**Pressure as a handle on the lattice parameter a of Sr4ScNbSe8 (C2/m)**

Let's find, for Sr4ScNbSe8 (C2/m), the pressure at which the lattice parameter a is 16.066 Å, allowing 0.030 Å either way. The calculations are done with PBE in GPAW. Our options for the calculation are 0, 2, 4 and 6 GPa. Any answer has to be one of these.

We start at 0 GPa and get 16.492 Å. So far the result is too high. We know that pressure usually shortens the lattice parameters. That points us to 2 GPa, which comes out at 16.261 Å.

A linear estimate from the last two runs points to about 3.7 GPa. Taking the nearest available setting, 4 GPa, we get 16.082 Å. Close enough to 16.066 Å, and the search ends after three runs.